# Search over biaxial strain in the (001) plane for the band gap of GaInTeS (Pm)

GaInTeS (Pm): vary biaxial strain in the (001) plane until the band gap is 1.065 eV (tolerance 0.010 eV). Calculated with r2SCAN using VASP 6.6.1. Crystal structures were relaxed with PBE before these calculations. Runs are available only at 0, +0.8, +1.6 and +2.4 %.

Run 1, at 0 %: 1.308 eV. Result of the first run is above the target. That run already sat at the limit of the range, so the search can only move one way. +0.8 % gives 1.237 eV. Estimate by straight line: +2.74 %. Next run at +2.4 %: 1.069 eV. The result is close enough to 1.065 eV. Search ends.